# Setting biaxial strain in the (100) plane to reach a chosen minimum direct gap in Ba2LaNbO6 (C2/m)

The minimum direct gap of Ba2LaNbO6 (C2/m) is to be brought to 3.115 eV, within 0.007 eV, by adjusting the biaxial strain in the (100) plane. All runs use PBE in VASP 6.6.1. Results can be obtained at -1, 0, +1 and +2 %. Intermediate or additional settings are not available.

A first calculation is made at 0 %, with the result 3.212 eV. This is too high. As a single run does not show which direction to take, a second run is made at +1 %. It gives 3.165 eV. From the last two runs, a linear estimate puts the target at approximately +2.1 %. The nearest setting that can be used is +2 %, which gives 3.119 eV. This meets the target within the tolerance. The search concludes after three runs.